We search 10 films that contain cobalt for a density of states near the Fermi level of 1.4 states/eV per atom. The tolerance is 0.1 states/eV per atom. Candidates are calculated one after the other with LDA in SIESTA.

The mean nearest-neighbour distance of the candidates, from earlier calculations, is listed below.

```
candidate       crystal structure                     film  mean nearest-neighbour distance (Å)
Co3Pd2(0001)                    –  10 Å, Pd at the surface                                2.421
Fe2Co3W(010)                    –   12 Å, W at the surface                                2.394
Ga6Co4Cu5(110)                  –  10 Å, Co at the surface                                2.316
CoNiPd2(110)                 Pmmm                    8.5 Å                                2.463
Co3Se4(001)                  C2/m                    5.3 Å                                2.198
FeCo(010)                       –  12 Å, Fe at the surface                                2.369
Co3Cu2(0001)                    –  10 Å, Cu at the surface                                2.414
CoNi3Si4(001)                   –  11 Å, Co at the surface                                2.237
CoCu(11-20)               WC type                    8.6 Å                                2.341
CdCoIrSi(110)                P4mm                    4.0 Å                                2.371
```

The choice follows a trend from earlier results for films that contain cobalt: where the mean nearest-neighbour distance is larger, the density of states near the Fermi level is mostly higher.

We start with Co3Cu2(0001). It gives 0.9 states/eV per atom. Since this is too low, a crystal with a larger mean nearest-neighbour distance is taken next: CoNiPd2(110), with a mean nearest-neighbour distance of 2.463 Å, which gives 1.4 states/eV per atom. It meets the target within the tolerance. The search ends after two runs.